Control of density of states near the Fermi level in HfTaSe2S2 (single layer) by biaxial strain in its plane

Using VASP at the r2SCAN level, we search for the biaxial strain in its plane at which HfTaSe2S2 (single layer) attains a density of states near the Fermi level of 0.440 states/eV per atom, to within 0.020 states/eV per atom. The settings considered here are limited to 0, +1.2, +2.4 and +4.8 %.

At 0 %, the first run returns 0.336 states/eV per atom. Because the first run, performed at the limiting setting, fell short of the target, the search is confined to one side, and +1.2 % is evaluated next, yielding 0.366 states/eV per atom. The last two runs, joined by a straight line, indicate a setting of about +4.2 %. The nearest available choice is +4.8 %, returning 0.502 states/eV per atom. A linear estimate based on the last two runs places the target near +3.2 %. The closest setting available is +2.4 %, which yields 0.402 states/eV per atom. No admissible setting is found: +2.4 % and +4.8 % are neighbouring settings whose results bracket 0.440 states/eV per atom, but neither lies within the tolerance. The nearest result, 0.402 states/eV per atom, is obtained with +2.4 %, and a straight line between the two results reaches the target at about +3.3 %.